**Protocol: the biaxial strain in the (100) plane needed for a target mean nearest-neighbour distance of NaFeO2 (C2/m)**

The question is at which biaxial strain in the (100) plane the mean nearest-neighbour distance of NaFeO2 (C2/m) reaches 2.139 Å, within 0.001 Å. I answer it with PBE calculations in VASP 6.6.1. My calculations are restricted to the settings -1, -0.5, 0, +0.5 and +1 %, so I cannot evaluate any value in between.

The first run, at 0 %, gives 2.129 Å. The result so far is too low. Since stretching a crystal usually moves its atoms apart, I move to +1 %, which gives 2.139 Å. With this the target is met, and I close the search after two runs.